For ScInAsCl (R3m), I searched for the pressure that sets its minimum direct gap to 1.335 eV, within 0.030 eV, using rev-vdW-DF2 in VASP. Only the following settings could be computed: 0, 2, 4 and 8 GPa.

At 0 GPa, the result is 1.515 eV.

At the edge of the available range, the first setting gives a value above the target. The search is thus restricted to one side. Setting 4 GPa is tried next and yields 1.331 eV.

Since this is within the tolerance, there was no need for another run.